Candidates: 9 crystals of space group P1 that contain selenium. Target volume per atom: 24.0 Å³, within 0.3 Å³. Method: LDA in GPAW 26.7.0, one candidate at a time.

Below, each candidate appears with its known mean atomic mass.

| candidate | mean atomic mass (u) |
|---|---|
| GeSeS | 61.2 |
| ZnBeTeSe | 70.2 |
| TeSe5 | 87.1 |
| ZnCu2GeTe2Se2 | 84.8 |
| Si3GeSe4S4 | 50.1 |
| SiGeSe2S2 | 53.8 |
| SiGe3Se4S4 | 57.5 |
| Bi2Sb2Te5Se | 137.8 |
| Bi4Sb4Te10SeS | 135.5 |

Earlier results for crystals of space group P1 that contain selenium show a trend. Those with a higher mean atomic mass mostly have a larger volume per atom. This guides the choice.

The search starts with GeSeS. The result is 23.6 Å³.

Too low. ZnBeTeSe, with a higher mean atomic mass of 70.2 u, comes next. It yields 21.4 Å³.

ZnBeTeSe breaks the rule of thumb. Its result lies further from the target. So the mean atomic mass is not all that counts. Since the result is too low, ZnCu2GeTe2Se2 is chosen next for its higher mean atomic mass of 84.8 u. It yields 23.1 Å³.

A straight line through the last two results puts the target at a mean atomic mass of about 92.5 u. Of the remaining candidates, TeSe5 comes nearest, at 87.1 u. It gives 24.1 Å³.

This is the crystal sought. The search ends after four runs.